The task is to find the pressure at which the lattice parameter c of In2Ge2O7 (C2/m) reaches 4.93 Å, to within 0.01 Å. Calculations with PET-OMat-S in UPET are used to answer it. Runs are limited to 0, 3, 6 and 12 GPa, and no intermediate settings are available.

At 0 GPa the result is 5.01 Å.
It is known that pressure usually shortens the lattice parameters. As the present value is too high, the next run uses 3 GPa, which returns 4.97 Å.
Drawing a straight line through the two most recent results puts the target near 6.0 GPa. At 6 GPa, the closest available setting, the result is 4.94 Å.
The value falls within tolerance, which concludes the search after three runs.

The table below lists each run in turn, from first to last.

```
pressure (GPa),c (Å)
0,5.01
3,4.97
6,4.94
```